Calculations with PBE, performed in VASP 6.6.1, are used to determine the biaxial strain in the (001) plane at which AlAs (zinc blende) attains a mean nearest-neighbour distance of 2.473 Å, to within 0.001 Å. The set of settings at which calculations were possible is limited to -3, -2, -1 and 0 %.

A first run is made at 0 %, giving 2.482 Å. At this stage the result is too high. It is known that stretching a crystal usually moves its atoms apart, and the search therefore moves to -1 %. This setting gives 2.473 Å. The target is thus reached within the tolerance, and the search ends here.